At which share of N replaced by As does the bulk modulus of BN (zinc blende) come to 201 GPa, within 10 GPa? Calculations with PBEsol in VASP 6.6.1 answer this. At present, the runs are limited to 0, 25, 50, 75 and 100 %.

At 0 %, the starting run gives 387 GPa. Starting from an end of the range produced a value that was too high, so all remaining candidates lie on one side. Next in line is 50 %, with a result of 206 GPa. With the target of 201 GPa met within the tolerance, the search ends.